# Picking a crystal by maximum zone-centre phonon frequency without LO shift among crystals of space group P2/m

Here's a search through 12 crystals of space group P2/m for a maximum zone-centre phonon frequency without LO shift of 382.36 cm⁻¹ (tolerance 5.00 cm⁻¹). Each maximum zone-centre phonon frequency without LO shift is an MEAM calculation in LAMMPS 22 Jul 2025, done one candidate at a time.

These are the candidates, along with their mean atomic mass, which is already known:

| candidate | mean atomic mass (u) |
|---|---|
| Mn3Co2Ni7 | 57.8 |
| Al7Co | 31.0 |
| Fe3Co2Ni | 57.3 |
| Fe2CoNi | 57.3 |
| Fe7Co | 56.2 |
| MnCo3 | 57.9 |
| Ni5Pd3 | 76.6 |
| Al7Co2Ni5 | 42.9 |
| Fe7Co6Ni | 57.4 |
| Ni5Pt | 81.4 |
| MnFe7 | 55.7 |
| Ni5Pd | 66.6 |

What helps here is that, in earlier results for crystals of space group P2/m, a higher mean atomic mass has mostly come with a lower maximum zone-centre phonon frequency without LO shift. So the mean atomic mass can guide which one to check. The first calculation is for Ni5Pt. It gives 288.94 cm⁻¹. That's too low, so next is a crystal with a lower mean atomic mass: MnFe7, at 55.7 u. It gives 272.99 cm⁻¹. MnFe7 went in the opposite direction to what the mean atomic mass suggested, so the mean atomic mass is only a rough guide. Since the result is below the target, I picked a crystal with a lower mean atomic mass, Al7Co with 31.0 u, and got 381.51 cm⁻¹. This crystal fits 382.36 cm⁻¹, which means the search is over after three runs.